### A search among crystals of space group P-3m1 that contain oxygen for a given minimum direct gap

The minimum direct gap of 13 crystals of space group P-3m1 that contain oxygen is not yet known. One with 2.74 eV, within 0.07 eV, is wanted. They are calculated one at a time with LDA in GPAW 26.7.0. Earlier calculations give the formation energy for each candidate. They are listed below.

```
candidate   formation energy (eV/atom)
LaLu2YO6                        -3.796
LaSc2BiO6                       -3.180
LaLuSc2O6                       -3.794
AlGaCu2O4                       -1.954
Sr3Ti2PbO9                      -2.994
Mg4ZnHgO6                       -2.335
Mg2CdO3                         -2.408
Mg4ZnCdO6                       -2.485
Sr3ZrTi2O9                      -3.568
TaAg3Sb2O9                      -1.485
K3TaSb2O9                       -2.299
Ga2Ge2O5                        -1.459
Na3TaSb2O9                      -2.216
```

For crystals of space group P-3m1 that contain oxygen, earlier results link formation energy and minimum direct gap. A higher formation energy usually comes with a smaller minimum direct gap. The next candidate is chosen on this basis. Mg2CdO3 goes first and gives 2.40 eV. That is too low. The next candidate has a lower formation energy. It is Sr3Ti2PbO9, at -2.994 eV/atom, and it gives 2.79 eV. This crystal is the one sought. No further candidates need checking.